### Search for the share of Se replaced by S that gives PbSe (single layer) a target band gap

At which share of Se replaced by S does PbSe (single layer) have a band gap of 2.070 eV? A deviation of up to 0.009 eV is accepted. The search uses PBE calculations run in VASP. The set of accessible settings is limited to 0, 37.5, 50, 75 and 100 %.

The first run is made at 0 %. It gives 1.888 eV. Step one took the extreme setting. The value came out too low. This leaves settings on a single side. 37.5 % is chosen next. The result is 1.940 eV. The direction was right. The step was too short. A run at 75 % follows and gives 2.014 eV. The result moved toward the target but did not reach it. So the search continues to 100 %. It gives 2.067 eV. The target of 2.070 eV is met within the tolerance. The search stops here.

The following table gives every run described so far. The rows follow the order in which the runs were made.

| share replaced (%) | band gap (eV) |
|---|---|
| 0 | 1.888 |
| 37.5 | 1.940 |
| 75 | 2.014 |
| 100 | 2.067 |